Tuning the maximum atomic spin moment of VWO4 (Pmn2_1) by biaxial strain in the (010) plane

Question: at which biaxial strain in the (010) plane does the maximum atomic spin moment of VWO4 (Pmn2_1) come to 1.493 μB, within 0.007 μB? I answer it with PBE calculations in SIESTA. I can only run the calculation at -1.5, 0, +1.5 and +3 %.

At +3 % the result is 1.646 μB. I started at one end of the available settings and the value was too high. Every remaining setting lies on one side. With +1.5 % the value is 1.593 μB. A straight line through the last two runs reaches the target at about -1.3 %. The nearest setting available is -1.5 %, which gives 1.497 μB. This result is within the tolerance, so no further runs are needed.

All runs described above are listed below in the order I made them.

```
strain (%),max. spin moment of an atom (μB)
3,1.646
1.5,1.593
-1.5,1.497
```